We want to know at which biaxial strain in the (111) plane the c-axis lattice thermal conductivity at 300 K of AlAs (zinc blende) comes to 72.1 W/(m K), allowing 0.4 W/(m K) either way. PBEsol calculations in VASP will tell us. Keep in mind that runs exist for -2, -1, +1 and +2 % only.

Our first run is at -1 %. The result is 76.2 W/(m K). The value lies above the target, and one run alone does not show the direction. So we also calculate at -2 % and get 76.7 W/(m K). Going this way made things worse. On the other side, at +1 %, the result is 72.0 W/(m K). The result is within the tolerance, and the search is finished after three runs.